Using PET-MAD-S 1.6 in UPET 0.3.1, we calculate the mean nearest-neighbour distance of one candidate at a time, looking among 10 crystals of two elements for one that gives 2.0638 Å within 0.0100 Å.

We already have the mean atomic mass for all the candidates, as listed here.

| candidate | structure | mean atomic mass (u) |
|---|---|---|
| AlCu3 | Fm-3m | 54 |
| Zn2Pt | antifluorite | 109 |
| Pd2Si | P6_3/mmc | 80 |
| TiNi | WC type | 53 |
| TiSi2 | fluorite | 35 |
| VN | P6_3/mmc | 32 |
| GaSe | NiAs type | 74 |
| ZnCd | Fd-3m | 89 |
| WMo2 | CdI2 type | 125 |
| BiTe | rock salt | 168 |

Earlier results for crystals of two elements show that those with a higher mean atomic mass mostly have a larger mean nearest-neighbour distance. We can use this to guide our choice. Our first calculation is for Pd2Si, with a result of 2.5305 Å. The result is above the target. Following the rule of thumb, we move to a lower mean atomic mass and choose VN (32 u), which gives 2.0596 Å. This is within the tolerance of the target, so this crystal is the one we were looking for.